### Searching tin-doped crystals for a chosen change in volume per atom

Among 11 tin-doped crystals, we look for one whose change in volume per atom is 2.692 %, give or take 0.200 %, using r2SCAN+D3(BJ) in VASP 6.6.1 to calculate one candidate after another.

From earlier calculations, the distance to the site's neighbours of each candidate is already known:

\begin{tabular}{lrrr}
\hline
candidate & crystal structure & defect & mean distance to neighbours (Å) \\
\hline
TiSe2 & CdI2 type & Sn-doped, cell of 27 atoms & 2.672 \\
Sb2Te2Se & R3m & Sn-doped, cell of 35 atoms & 3.012 \\
Ga3InSe3S & P3m1 & Sn-doped, cell of 32 atoms & 2.663 \\
HfTe2 & CdI2 type & Sn-doped, cell of 27 atoms & 2.975 \\
Bi2Sb2Te5Se & Cm & Sn-doped, cell of 30 atoms & 3.101 \\
Mg2Al2Se5 & P-3m1 & Sn-doped, cell of 36 atoms & 2.668 \\
InSiTe3 & P-31m & Sn-doped, cell of 30 atoms & 3.070 \\
GaBP2 & R3m & Sn-doped, cell of 28 atoms & 2.416 \\
AgBiSCl2 & Cmcm & Sn-doped, cell of 30 atoms & 3.002 \\
GaSe & P-6m2 & Sn-doped, cell of 32 atoms & 2.671 \\
ZrTiTeSe3 & Pm & Sn-doped, cell of 24 atoms & 2.759 \\
\hline
\end{tabular}

Within tin-doped crystals, earlier results link a larger distance to the site's neighbours to a smaller change in volume per atom in most cases. That link steers the choice. The search starts with Sn-doped InSiTe3, whose change in volume per atom turns out to be 0.203 %. Since the result is too low, the search turns to Sn-doped ZrTiTeSe3, whose distance to the site's neighbours is smaller at 2.759 Å. Its result is 2.793 %. This is the crystal the search was looking for, found after two runs.